Screening crystals that contain indium by Young's modulus

Target: a Young's modulus of 138.0 GPa, within 9.0 GPa. Candidates: 15 crystals that contain indium. Method: PET-OMat-S in UPET 0.3.1, one candidate per run. Earlier calculations give the mean nearest-neighbour distance of each candidate:

\begin{tabular}{lr}
\hline
candidate & mean nearest-neighbour distance (Å) \\
\hline
InCoNi (P6\_3/mmc) & 2.5302 \\
InAu2SnSb (P3m1) & 2.8474 \\
Al4In4Sb5As3 (P3m1) & 2.6755 \\
La3InSi (Pm-3m) & 3.0898 \\
AlIn2Cu3O6 (C2/m) & 1.9199 \\
LiInPtPb (F-43m) & 2.9599 \\
YSc6InN8 (C2/m) & 2.2544 \\
AlIn3Pd2 (Cmmm) & 2.6830 \\
Al3In3Co2Cu2 (Pm) & 2.5099 \\
Y3Sc2InN6 (Cm) & 2.3266 \\
Sc3Al3Ga2In3BN12 (P3) & 1.9203 \\
AlIn2N3 (Cm) & 2.0175 \\
In2Ni6BiSb (Pmm2) & 2.5272 \\
Ga3InAs4 (P-43m) & 2.5271 \\
In2B2SbP3 (Fmm2) & 2.1891 \\
\hline
\end{tabular}

For crystals that contain indium, earlier results show mean nearest-neighbour distance and Young's modulus mostly moving in opposite directions. A larger mean nearest-neighbour distance therefore points to a lower Young's modulus.

1. Candidate one is YSc6InN8, at 317.3 GPa.
2. Above the target. Next is LiInPtPb, whose mean nearest-neighbour distance is larger at 2.9599 Å, giving 29.9 GPa.
3. The last two results, joined by a straight line, place the target at a mean nearest-neighbour distance of about 2.6945 Å. AlIn3Pd2, at 2.6830 Å, is nearest and gives 47.3 GPa.
4. Too low, so the search moves to a smaller mean nearest-neighbour distance and takes Y3Sc2InN6 (2.3266 Å), which yields 264.8 GPa.
5. A linear estimate gives a mean nearest-neighbour distance of about 2.5344 Å for the target. Among those left, InCoNi with 2.5302 Å is closest, and its value is 87.0 GPa.
6. Drawing a straight line through the two latest points gives a mean nearest-neighbour distance near 2.4718 Å, so Al3In3Co2Cu2 (2.5099 Å) is next. It gives 131.2 GPa.

The target is met by Al3In3Co2Cu2, at 131.2 GPa, after six runs.